Sought is the strain along [1-100] under uniaxial stress at which Ga2In6Se5S3 (P3m1) has a transverse strain of -0.4 % (within 0.1 %). Calculations with PBE+D3(BJ) in VASP are used for this. The runs are restricted to -3, -1.5, +1.5 and +3 %.

A first run at -1.5 % gives 0.4 %.
It is known that a crystal that is stretched in one direction usually shrinks across it. With the current value too high, the search was therefore moved to +1.5 %, which gave -0.4 %.
This result is accepted, as it falls within the tolerance of the target. The search required two runs.